### A search among crystals of space group Cm that contain carbon for a prescribed minimum optical phonon frequency

Which of 10 crystals of space group Cm that contain carbon has a minimum optical phonon frequency of 63 cm⁻¹, within 3 cm⁻¹? The candidates are calculated one by one with PBE in the unnamed code.

Values of the volume per atom, known from earlier calculations, are tabulated below for all candidates.

```
candidate    volume per atom (Å³)
Si5Sn2C                     20.58
Ge3C                        17.65
Si3Ge3Sn2C2                 19.17
TiSiC2                      11.83
Ag4GeCS6                    24.25
SiC11                        6.50
Li4GeCS6                    20.38
Si10GeC                     18.71
Si3Ge4Sn2C                  21.75
Si5GeC2                     15.48
```

The choice is guided by earlier results for crystals of space group Cm that contain carbon, in which those with a larger volume per atom mostly have a lower minimum optical phonon frequency. Starting with Si3Ge4Sn2C, the calculation gives a minimum optical phonon frequency of 43 cm⁻¹. With the value too low, Si5Sn2C is chosen next for its smaller volume per atom of 20.58 Å³. Its result is 45 cm⁻¹. A straight line through the last two results puts the target at a volume per atom of about 10.05 Å³. Of the remaining candidates, TiSiC2 comes nearest (11.83 Å³), and it gives 64 cm⁻¹. The result matches the target of 63 cm⁻¹, so this is the crystal that was looked for.